Tuning the lattice parameter b of TaNb2VO10 (Pm) by pressure

The pressure giving a lattice parameter b of 3.702 Å ± 0.009 Å for TaNb2VO10 (Pm) is sought. Runs are made with PET-OMAD-S in UPET 0.3.1. Calculations can be carried out at 0, 1.5, 3, 4.5 and 6 GPa and at no other settings.

The first run is made at 0 GPa. Result: 3.759 Å. The value so far is too high. Since pressure usually shortens the lattice parameters, the next setting was taken on the side this indicates: 3 GPa, which gave 3.683 Å.

Bracketed by 0 GPa and 3 GPa, the target is next sought at 1.5 GPa: 3.730 Å. The search ends without a match. 1.5 GPa and 3 GPa are adjacent settings whose results bracket the target of 3.702 Å, yet both fall outside the tolerance. 3 GPa comes closest, at 3.683 Å. Linear interpolation between them gives about 2.4 GPa for the target.